Search for the thickness of a film with (110) faces at which AlNi (CsCl type) reaches a target density of states near the Fermi level

Sought: the thickness of a film with (110) faces at which AlNi (CsCl type) has a density of states near the Fermi level of 0.69 states/eV per atom, within 0.01 states/eV per atom. Calculated with r2SCAN in GPAW. The crystal structures had been relaxed with PBE before these calculations. The settings open to calculation are 4.1, 10.2, 16.4 and 22.5 Å, and no others.

The first run, at 10.2 Å, gives 0.47 states/eV per atom. The result lies below the target, and a single run gives no direction. The run at 4.1 Å gives 0.69 states/eV per atom. That is close enough to the target, so the search stops here.